The question: at which pressure does the effective hole mass of RbPbBr3 (cubic perovskite) reach 0.125 mₑ, within 0.005 mₑ? We answer it with PBE calculations in Quantum ESPRESSO. The available settings are 0, 2, 4 and 6 GPa. No other values can be run.

At 0 GPa, the first run gives 0.174 mₑ.

The first run used the setting at one end of the range, and its value came out too high. Only settings on one side remain, so 2 GPa is next. It gives 0.128 mₑ. This is within the tolerance. The search ends after two runs.